We sought the pressure at which the volume per atom of SrTa2Bi2O9 (I4/mmm) reaches 13.421 Å³, within 0.040 Å³. The volume per atom was calculated with r2SCAN in VASP. Only 0, 2, 4 and 6 GPa are available as settings for the runs.

A first calculation at 0 GPa yields 13.493 Å³. The current result is too high. Because pressure lowers the volume per atom, the search moved to 2 GPa, which gave 13.290 Å³. Neither 0 GPa nor 2 GPa gives a result within the tolerance, although the two settings are neighbours and the target of 13.421 Å³ lies between their results. The best result is 13.493 Å³, for 0 GPa. A straight line through both results reaches the target at roughly 0.7 GPa.